Calculations with PET-OMAD-S in UPET determine the biaxial strain in the (001) plane at which the strain normal to the plane of Zn2Hg2Te3Se (Pm) comes to -0.64 %, within 0.10 %. The choice of setting is restricted to -2, -1, +1 and +2 %.

The search begins at -2 %, giving 1.50 %. Because a crystal that is stretched in a plane usually gets thinner across it, a value that is too high calls for a move to -1 %. That setting gives 0.74 %. A linear estimate from the last two runs puts the target near +0.8 %. The closest setting available is +1 %, which gives -0.71 %. This meets the target within the tolerance, and no further runs are needed.